Calculations with PBE in the unnamed plane-wave code serve to find the thickness of a film with (001) faces at which the band gap of YSc2N3 (Cmcm) equals 0.25 eV within 0.02 eV. Calculations are available only at 4.7, 7, 9.3 and 11.7 Å.

Starting at 9.3 Å, the result is 0.31 eV.

Since the value is too high and one run leaves the direction open, the next run is at 11.7 Å, giving 0.26 eV.

The result meets the target of 0.25 eV within the tolerance, so the search stops here.